Selecting from films that contain gallium on the basis of ionisation energy

Which of 12 films that contain gallium has an ionisation energy of 7.48 eV, within 0.10 eV? To answer this, the ionisation energy is calculated candidate by candidate at the PBE0@PBE level using GPAW. Prior to these calculations, all structures were relaxed using PBEsol.

Earlier calculations provide the band gap for every candidate, as summarised in the following table.

```
candidate        crystal structure                     film  band gap (eV)
Al2GaP2N(100)                 Imm2                    9.0 Å            2.3
GaIn3N4(10-10)                   –  12 Å, Ga at the surface            1.5
Ga2O3(0001)                   R-3c                    9.0 Å            5.4
AlGaO3(10-11)                  R-3                    8.1 Å            5.3
Li3Al2GaO6(100)               C2/m                   13.0 Å            4.9
GaIn2AsP2(100)                Imm2                    8.2 Å            2.5
GaAs(10-10)               wurtzite                    6.9 Å            2.4
AlGaIn3As5(010)                 Cm                    4.2 Å            2.9
Ga2Se3(010)                     Cc                   11.7 Å            2.9
Ga3AlN4(11-20)                P3m1                    6.3 Å            4.0
AlGaB2N4(010)                   Cm                    4.2 Å            3.5
LiGaS2(010)                 Pna2_1                   11.8 Å            4.8
```

The choice of candidates is guided by the observation, from earlier results for films that contain gallium, that a larger band gap tends to coincide with a higher ionisation energy.

The initial calculation, for GaIn2AsP2(100), returns an ionisation energy of 5.84 eV. With the value too low, a larger band gap is sought, and LiGaS2(010) (4.8 eV) is selected. It returns 7.52 eV. The target is reproduced within the tolerance, and this crystal is accordingly selected.